### On the thickness of a film with (001) faces required for a chosen mean nearest-neighbour distance in AgCl (rock salt)

The task is to determine the thickness of a film with (001) faces that brings the mean nearest-neighbour distance of AgCl (rock salt) to 2.740 Å ± 0.004 Å, by calculations with PET-MAD-S 1.6 in UPET. Runs can be performed at 5.4, 10.9, 16.3 and 21.8 Å and at no other settings.

The search begins at 10.9 Å, which gives 2.713 Å. This is too low, and one run does not show which direction to take. A second run at 5.4 Å gives 2.663 Å.

The change was in the wrong direction. A run at 16.3 Å, on the other side, gives 2.730 Å. Since the last change fell short of the target, the search goes further, to 21.8 Å. It yields 2.739 Å. The target was 2.740 Å. This result is within the tolerance, so no further run is needed.

The table gives every run in order of execution.

| thickness (Å) | mean nearest-neighbour distance (Å) |
|---|---|
| 10.9 | 2.713 |
| 5.4 | 2.663 |
| 16.3 | 2.730 |
| 21.8 | 2.739 |